We screen 14 crystals of three elements for a minimum direct gap of 3.771 eV, with a tolerance of 0.200 eV. Each calculation uses PBEsol in SIESTA 5.4.2 and treats a single candidate. We used structures relaxed previously with PBE. For guidance, the known mean atomic mass of each candidate appears below.

```
candidate          mean atomic mass (u)
Rb2GeS3 (C2/m)                    56.62
Ag2BrCl (Imma)                    82.77
HfSiO4 (R-3m)                     45.10
CdPb2As2 (Cmc2_1)                135.33
CoAsP (P2_1)                      54.94
Ga2SiO5 (Pnma)                    30.94
AlInO3 (R3)                       37.96
Rb2SnF6 (P-3m1)                   44.85
Sc3GaO6 (R-3)                     30.06
Li2TiO3 (C2/c)                    18.29
ZnHgS2 (P3m1)                     82.52
ZnSiO3 (R32)                      28.29
SrHfO3 (Cmcm)                     62.82
TiSiO4 (R-3m)                     23.32
```

Among crystals of three elements, those with a higher mean atomic mass mostly have a smaller minimum direct gap, according to earlier results. The search uses this trend.

We start with ZnSiO3, which gives 3.499 eV.

Since the value is below the target, we try TiSiO4, with a lower mean atomic mass of 23.32 u. This gives 3.761 eV.

It matches 3.771 eV within the tolerance. The search ends after two runs.